A formation energy of -0.5309 eV/atom, within 0.0800 eV/atom, is looked for among 15 crystals that contain zinc. Candidates are calculated singly with PBE in SIESTA.

For reference, mean nearest-neighbour distance is listed below for all candidates, taken from calculations made earlier.

| candidate | structure | mean nearest-neighbour distance (Å) |
|---|---|---|
| MgHf2ZnO6 | R3 | 2.049 |
| ZnCdGeO4 | Pmma | 1.986 |
| LaZn2SbO6 | R-3 | 2.075 |
| Mg5Zn | P2/m | 2.973 |
| TiZnTeC | R3m | 2.150 |
| ZnCd7Te4S4 | R3m | 2.619 |
| La6ZnAlC2 | P4/mmm | 2.823 |
| Cu2ZnSnS4 | I-4 | 2.348 |
| Na2VZnO4 | P-6m2 | 1.961 |
| Mg2Zn3CdO6 | R3 | 2.014 |
| Na6ZnGa2 | C2/m | 2.922 |
| ZnTe | wurtzite | 2.709 |
| BaZnFeH6 | F-43m | 1.814 |
| MgZn5Pb2Te8 | P3m1 | 2.775 |
| ZnCuO2 | P3m1 | 1.970 |

For crystals that contain zinc, earlier results indicate that the formation energy is mostly higher when the mean nearest-neighbour distance is larger. This trend was applied when selecting candidates.

The first candidate is Mg2Zn3CdO6, for which -1.8110 eV/atom is obtained. The result is below the target. ZnCd7Te4S4, whose mean nearest-neighbour distance is larger (2.619 Å), is calculated next, and -0.4842 eV/atom is obtained. The search is complete at this point. The crystal sought is this one, found after two runs.